For Cu3Au4PdSn4 (C2/m), the question was which strain along [010] under uniaxial stress would bring the volume per atom to 18.927 Å³, within 0.005 Å³. Runs with PBE in VASP were made to settle it. Runs could be carried out only at -1.6, -0.8, 0, +0.8 and +1.6 %, so the search was restricted to these settings.

Starting at 0 %, we found 18.951 Å³. Given a value that was too high, and given that stretching a crystal usually gives it more volume, the search moved to -0.8 %. The calculation returned 18.927 Å³. The run at -0.8 % gave 18.927 Å³, which was within the tolerance, so the search ended there.